At which thickness of a film with (001) faces does the minimum direct gap of SnS2 (Fd-3m) come to 0.834 eV, within 0.020 eV? This is determined with PW91 in VASP. The geometries were taken from an earlier relaxation with PBE. Calculations are available for 5.3, 7.9, 10.6 and 13.2 Å only.

The first calculation, at 7.9 Å, results in 0.987 eV. This is too high, and the direction of the required change is not known from one run, so a second run is made at 5.3 Å. It gives 1.260 eV. A step in the wrong direction was made, and the search therefore continues at 10.6 Å, on the other side, giving 0.900 eV. The change was in the right direction but too small. A run further on, at 13.2 Å, gives 0.829 eV. With this, the tolerance is satisfied. In total, four runs were made.